Screening crystals that contain tin for a target elastic constant C12

Target: an elastic constant C12 of 44.10 GPa, within 3.00 GPa, among 11 crystals that contain tin. Calculations run one candidate at a time, with PBE in VASP. Known mean nearest-neighbour distance of the candidates, taken from earlier calculations:

```
candidate          mean nearest-neighbour distance (Å)
Si5SnC6 (P31m)                                  1.9150
MgZnSn2O6 (R3)                                  2.0601
SnPb3Te4 (P4/mmm)                               3.2488
CdSn2S3 (P-3m1)                                 2.8504
ScGe4Sn3 (Pm-3m)                                2.8780
Cs4SnS4 (P-43m)                                 2.9299
SiSn3O8 (R-3)                                   1.9225
CuAuSn2 (P-3m1)                                 2.7192
MgSnN2 (I-42d)                                  2.0996
Mg2GeSnO6 (R3)                                  1.9764
SnSiO4 (I4_1/amd)                               1.7243
```

Guide for the choice: in earlier results for crystals that contain tin, mean nearest-neighbour distance and elastic constant C12 mostly move in opposite directions, a larger mean nearest-neighbour distance with a lower elastic constant C12. A first calculation for SnSiO4 gives 52.95 GPa. Since the value is too high, Si5SnC6 is tried next for its larger mean nearest-neighbour distance of 1.9150 Å. It gives 98.00 GPa. Contrary to the rule of thumb, Si5SnC6 moved away from the target, so the mean nearest-neighbour distance is not all that matters. The search continues. Since the value is too high, CuAuSn2 is tried next for its larger mean nearest-neighbour distance of 2.7192 Å. It gives 67.37 GPa. The value lies above the target. A larger mean nearest-neighbour distance is called for, and Cs4SnS4, at 2.9299 Å, gives 6.85 GPa. Linear estimate from the last two results: a mean nearest-neighbour distance of about 2.8002 Å. Next is CdSn2S3 (2.8504 Å), the closest left, with 45.91 GPa. That matches the target of 44.10 GPa within the tolerance. Search done after five runs.